### Adjusting number of layers to reach a chosen minimum direct gap in AuBr (P4_2/ncm)

Goal: a minimum direct gap of 1.54 eV (tolerance 0.02 eV) for AuBr (P4_2/ncm), by adjusting the number of layers. Method: PBE+D3(BJ) in the unnamed plane-wave code. Only the settings 1, 2, 3 and 5 layers are open to me for calculations.

I began with a run at 2 layers, which gave 1.70 eV. The value is above the target. To find the direction, I tried 5 layers, which gave 1.55 eV. The result lies within the tolerance of the target, so no further runs are needed.